This search looks for the biaxial strain in the (001) plane at which Pb4Bi4Te5Se5 (Pm) reaches a band gap of 0.68 eV, within 0.01 eV. I ran the calculations with r2SCAN+rVV10 in VASP. Calculations can be carried out at 0, +0.8, +1.6 and +2.4 % and at no other setting.

Starting point: +0.8 %, result 0.80 eV. With the value too high and only one run done, I chose +2.4 % as a probe. It gave 0.68 eV. The result lies within the tolerance of the target, so no further runs are needed.